At which strain along [010] under uniaxial stress does the transverse strain of CdSn2O3 (C2/m) come to -0.45 %, within 0.05 %? This is determined with PBE in the unnamed plane-wave code. No settings other than -2.4, -1.2, +1.2 and +2.4 % were considered in the runs.

The search is started at +1.2 %, which gives -0.23 %.

The result is too high, and a crystal that is stretched in one direction usually shrinks across it. The next setting is therefore +2.4 %, for which -0.45 % is obtained. This result lies within the tolerance, so no further runs are made.